**Finding a crystal with a set mean nearest-neighbour distance among crystals that contain carbon**

We searched 13 crystals that contain carbon for a mean nearest-neighbour distance of 1.829 Å within 0.030 Å, running PBE in CP2K 2026.2 on one candidate at a time.

The mean atomic mass was already known for each candidate and is listed below.

| candidate | structure | mean atomic mass (u) |
|---|---|---|
| Si3CO8 | C2 | 19 |
| InRe6GeC2 | P4/mmm | 133 |
| Ni3HgC | Pm-3m | 78 |
| VWC2 | Pmm2 | 65 |
| HfC | P6_3mc | 95 |
| Ti2MoSiC2 | P-6m2 | 41 |
| WSiC2 | P-4m2 | 59 |
| Si2Ge3C5 | Cm | 33 |
| LuNiC2 | Amm2 | 64 |
| SiCO4 | I-4 | 17 |
| TaRuCN | R3m | 77 |
| V2SiC | R-3m | 35 |
| TaNb2VC2 | Cm | 74 |

Among crystals that contain carbon, earlier results had shown that the mean nearest-neighbour distance was mostly larger where the mean atomic mass was higher. We used this to pick candidates. We started with Ti2MoSiC2, which gave 2.212 Å. To bring the value down, we picked SiCO4, with a lower mean atomic mass of 17 u, and obtained 1.440 Å. Following a straight line through the last two points to a mean atomic mass of about 29 u, we chose Si2Ge3C5 (33 u). The result was 1.834 Å. This was the crystal the search had been looking for, found after three runs.